**Selecting from crystals that contain arsenic by volume per atom**

We search among 9 crystals that contain arsenic for one with a volume per atom of 23.28 Å³ within 0.30 Å³, computing one candidate at a time with MACE-MPA-0 in MACE 0.3.16. For each candidate we already know the mean atomic mass, given below:

| candidate | structure | mean atomic mass (u) |
|---|---|---|
| La2TaAsO8 | Cm | 55.14 |
| Pb4As2O | I4/mmm | 142.09 |
| GaIn3As2P2 | P3m1 | 78.25 |
| MgSnAs2 | I-42d | 73.21 |
| Al2Ga3InSb4As2 | C2 | 84.57 |
| ZrAs | P6_3/mmc | 83.07 |
| Si3As4 | Fd-3m | 54.85 |
| GaAs | NiAs type | 72.32 |
| AlGa3In2AsP5 | Cm | 57.97 |

Earlier results indicate that, among crystals that contain arsenic, the volume per atom is mostly larger when the mean atomic mass is higher. We let this guide the search. The search opens with La2TaAsO8. Its volume per atom is 13.21 Å³. The result lies below the target. We move to a higher mean atomic mass and choose Al2Ga3InSb4As2 (84.57 u), which yields 23.15 Å³. That is within the tolerance, so the search has found its crystal.